Finding the share of N replaced by As that gives AlGa2N3 (Pm) the wanted lattice parameter b

At which share of N replaced by As does the lattice parameter b of AlGa2N3 (Pm) reach 3.765 Å, within 0.040 Å? I answer this question with PET-OMat-S calculations in UPET. I can only run the calculation at the following settings: 0, 66.7, 83.3 and 100 %.

My first run is at 0 %. The result is 3.180 Å. Since I began at an extreme setting and the value was too low, every remaining candidate lies on one side of it. I therefore move to 83.3 % and obtain 3.901 Å. If I draw a straight line through the last two results, it meets the target near 68 %. I run the closest available setting, 66.7 %, and obtain 3.749 Å. That meets the tolerance, and the search is complete.